# Finding the strain along [0001] under uniaxial stress that gives CdS (wurtzite) a set band gap

At which strain along [0001] under uniaxial stress would the band gap of CdS (wurtzite) come to 0.91 eV, within 0.01 eV? We answered this with PBEsol runs in Elk. Before these calculations, the crystal structures were relaxed with r2SCAN. The search was limited to the settings for which runs were possible, namely 0, +1, +2 and +3 %.

At 0 %, the first result was 1.02 eV. Because the first run, at an extreme setting, already gave a value that was too high, the search could only move in one direction. +2 % came next and gave 0.95 eV.

Following a straight line through the previous two runs to about +3.1 %, we ran at the nearest setting, +3 %, and obtained 0.91 eV. That result lay close enough to the target of 0.91 eV, so no further runs were made.